At what biaxial strain in the (0001) plane does the density of AlCuTe2 (P3m1) equal 5.27 g/cm³ to within 0.01 g/cm³? This is determined by PBEsol calculations in VASP 6.6.1. Runs can be performed at -1, -0.5, 0, +0.5 and +1 %, and at no other setting.

The first run, at 0 %, gives 5.31 g/cm³. Present result: too high. Relevant relation: stretching a crystal usually lowers its density. Next setting: +0.5 %. Result at +0.5 %: 5.27 g/cm³. With this result the target of 5.27 g/cm³ is reached within the tolerance, and the search stops.